The goal is the shear strain between [100] and [001] at which KMgBi (P4/nmm) has a mean nearest-neighbour distance of 3.1933 Å, to within 0.0005 Å. Runs use PET-OMAD-S in UPET 0.3.1. The calculations can be run at 0, +0.75, +1.5 and +2.25 % and at no other settings.

A first run at +1.5 % yields 3.1970 Å.

That is too high, and one run does not show which way to go, so a second run is made at +2.25 %. It gives 3.1936 Å.

That is close enough to the target of 3.1933 Å, and no further runs are needed.